The goal is a uniaxial stress of −2.19 GPa for CaF2 (fluorite), within 0.20 GPa. We look for the strain along [110] under uniaxial stress that gives it. The runs use r2SCAN+D4 in the unnamed code. Nothing between the listed points is computed. The available settings are -2, -1, +1 and +2 %.

The first run is at +2 %. It gives 2.04 GPa. Right now we are too high. From physics, more stretching needs more tensile stress. So the next run should use +1 %. That run gives 1.03 GPa. Draw a straight line through the last two runs. It hits the target at about −2.2 %. The nearest setting we can use is −2 %, and it gives −2.15 GPa. That result falls inside the tolerance. The search ends here, with three runs in total.